The aim is to find which of 10 crystals of space group Pm-3m has a maximum zone-centre phonon frequency without LO shift of 463 cm⁻¹, to within 20 cm⁻¹. The maximum zone-centre phonon frequency without LO shift is calculated with PET-OMat-S in UPET, one candidate at a time.

The following table lists the bulk modulus of the candidates, drawn from calculations carried out earlier.

```
candidate  bulk modulus (GPa)
V4CN3                     303
ZrRu3C                    249
Mn4P                       53
La3ScBr3                   34
YB6                       169
V3CdN                     180
In4C3N                    136
LiCo3C                    168
Ge4SeS3                    56
Mg3PbS4                    64
```

For crystals of space group Pm-3m, previous results indicate that the bulk modulus and the maximum zone-centre phonon frequency without LO shift tend to rise together, a higher bulk modulus mostly accompanying a higher maximum zone-centre phonon frequency without LO shift. The next candidate is chosen with this in mind.

The search starts with LiCo3C, which gives 645 cm⁻¹.

The value is too high. A crystal with a lower bulk modulus is taken next, In4C3N (136 GPa), and gives 465 cm⁻¹.

The search therefore ends here, after two runs, with this crystal as the answer.